### Selecting from crystals of four elements by volume per atom

Which of 11 crystals of four elements reaches a volume per atom of 12.238 Å³, within 0.600 Å³? Each candidate is calculated in turn with r2SCAN in GPAW.

Already known for each candidate is the mean atomic mass, listed as follows.

| candidate | structure | mean atomic mass (u) |
|---|---|---|
| ZrTi2CN2 | I4/mmm | 38 |
| MgSnSeS | Pmm2 | 64 |
| TiAl3Co3Mo | R-3m | 50 |
| LaYMgOs | F-43m | 111 |
| HfVMo2N4 | Pmm2 | 60 |
| HfSiGeO6 | P2 | 42 |
| TiBN2Cl | I-4m2 | 24 |
| Zn3CdTe2Se2 | P3m1 | 90 |
| Ca2TaBiO6 | Amm2 | 57 |
| GeSn2Te2Se | P3m1 | 107 |
| ZrTiInC | P-6m2 | 66 |

Among crystals of four elements, a higher mean atomic mass has mostly come with a larger volume per atom in earlier results, which guides the selection. The search starts with MgSnSeS, which gives 23.706 Å³. Since the result is too high, TiBN2Cl is taken next, with its lower mean atomic mass of 24 u. It gives 12.041 Å³. This is the crystal in question, and no further candidates need be examined.